The question addressed here is at which share of Na replaced by Li the lattice parameter a of Na6CdBr8 (Fm-3m) reaches 11.5485 Å, within 0.0500 Å, and calculations with the unnamed code at the PBEsol level are used to answer it. In practice this question can only be addressed at 0, 33.3, 50, 83.3 and 100 %, since these are the only settings at which runs are possible.

The search begins at 83.3 %, where the result is 11.0691 Å. The first value undershoots, and to learn which way to proceed a run at 100 % is added, which gives 10.9114 Å. Drawing a straight line through the last two points suggests roughly 33 %, so the run is made at the nearest setting, 33.3 %, which yields 11.5601 Å. This lies within the tolerance, and the search ended there.